Among 9 crystals of space group R3m, we look for one whose minimum direct gap equals 2.86 eV within 0.10 eV. Quantum ESPRESSO calculates the minimum direct gap at the AM05 level for one candidate at a time.

We already know the mean nearest-neighbour distance of each candidate from earlier calculations, listed here.

```
candidate  mean nearest-neighbour distance (Å)
ZnCdTe2                                   2.69
GaAlN2                                    1.91
Mg2TeS                                    2.54
LiNbO3                                    1.90
Al4As3P                                   2.43
BaTiO3                                    2.05
Zn2TeS                                    2.40
InGaZnO4                                  1.99
MgHgTeSe                                  2.69
```

Earlier results show a trend within crystals of space group R3m. A larger mean nearest-neighbour distance mostly comes with a smaller minimum direct gap, which points to the next candidate. Starting with LiNbO3, we obtain 3.71 eV. The result exceeds the target. We move to a larger mean nearest-neighbour distance and take BaTiO3 (2.05 Å), which yields 2.85 eV. That result matches the target within the tolerance, and this crystal is the one the search looks for.